### Finding the pressure that gives BaSrTa2O6 (Amm2) a chosen lattice parameter c

At which pressure does the lattice parameter c of BaSrTa2O6 (Amm2) reach 10.9861 Å, within 0.0200 Å? Calculations with PET-OMat-S in UPET 0.3.1 answer this. Calculations are available only at 0, 4, 8 and 16 GPa.

The first run, at 8 GPa, gives 10.8793 Å. 0 GPa comes next and gives 11.1017 Å. It was chosen because the value so far is too low and pressure usually shortens the lattice parameters. A linear estimate from the last two runs puts the target near 4.2 GPa. The closest available setting is 4 GPa, which gives 10.9851 Å. This meets the target of 10.9861 Å within the tolerance after three runs.